The aim is to find the pressure at which Si3GeC2 (P3m1) has a lattice parameter c of 18.886 Å, within 0.040 Å. Method: r2SCAN in the unnamed plane-wave code. The search is limited to 0, 5, 10, 15 and 20 GPa, as runs at other settings are not possible.

A run at 0 GPa yields 19.352 Å.

So far the result is too high. Because pressure usually shortens the lattice parameters, the search moves to 10 GPa, which gives 18.912 Å.

This meets the target of 18.886 Å within the tolerance, and the search ends after two runs.